## Finding the strain along a shortest lattice vector under uniaxial stress that gives WMoS4 (single layer) a chosen band gap

The aim is to find the strain along a shortest lattice vector under uniaxial stress at which WMoS4 (single layer) has a band gap of 1.849 eV, within 0.009 eV. The runs were made with revPBE in PySCF 2.15.1. All structures used here had first been relaxed with PBEsol. Runs are possible at -2, -1, 0, +1 and +2 %, and not at any setting in between.

The first run, at +2 %, gives 1.716 eV. The search began at the edge of the available settings, where the result came out too low. This leaves one direction open, and the run with +1 % gives 1.807 eV. That step was in the right direction but too small, and the next run is at 0 %. It yields 1.849 eV. This is within the tolerance of the target, so the search ends after three runs.